For HfS2 (CdI2 type), the pressure required for a lattice parameter c of 5.4013 Å within 0.0200 Å is located by successive r2SCAN+rVV10 runs in VASP 6.6.1. Calculations are available only at the following settings: 0, 2, 4 and 8 GPa.

An initial run at 0 GPa gives 5.8678 Å.

The current value is too high. Since pressure usually shortens the lattice parameters, the next run uses 4 GPa and gives 5.5525 Å.

The target is not yet reached, though the direction is correct. At 8 GPa the result is 5.4023 Å.

This agrees with the target within the tolerance. The search ends after three runs.

The table below lists every run in the sequence in which it was carried out.

| pressure (GPa) | c (Å) |
|---|---|
| 0 | 5.8678 |
| 4 | 5.5525 |
| 8 | 5.4023 |